For Nb (bcc), the question is which share of Nb replaced by Ta gives a mean nearest-neighbour distance of 2.8712 Å, to within 0.0005 Å. It is answered with PBE calculations in VASP. The available settings are limited to 0, 25, 50, 75 and 100 %.

At 100 %, the first result is 2.8735 Å.

Too high at the first, end-of-range setting. That leaves settings on one side only. The next, 75 %, gives 2.8711 Å.

This is within the tolerance, so the search ends.